# Finding the pressure at which LaAlO3 (R-3c) reaches a set mean nearest-neighbour distance

This search looks for the pressure that gives LaAlO3 (R-3c) a mean nearest-neighbour distance of 2.00 Å, within 0.01 Å. All runs use MACE-MPA-0 in MACE. Calculations can be done for 0, 3, 6 and 12 GPa and for no other settings.

At 0 GPa, the first calculation gives 2.04 Å. The result is too high. From physics, pressure usually brings the atoms closer together. That points to 3 GPa as the next setting. 3 GPa gives 2.03 Å.

Drawing a straight line through the two latest runs points to about 12.0 GPa. So the next run is at 12 GPa, which gives 2.00 Å. The value is within the tolerance. The target was 2.00 Å. Runs made: three runs.